At which biaxial strain in the (001) plane does SiGe (P2_1/m) have a strain normal to the plane of -0.498 %, within 0.100 %? We answer this question with Tersoff calculations in LAMMPS 22 Jul 2025. Only the settings -2, -1, +1 and +2 % are open to us for calculations.

We begin with a run at +2 %, which gives -1.056 %. The current value is too low, and a crystal that is stretched in a plane usually gets thinner across it. The next setting is therefore +1 %. It returns -0.531 %. Since the value is within the tolerance, the search ends.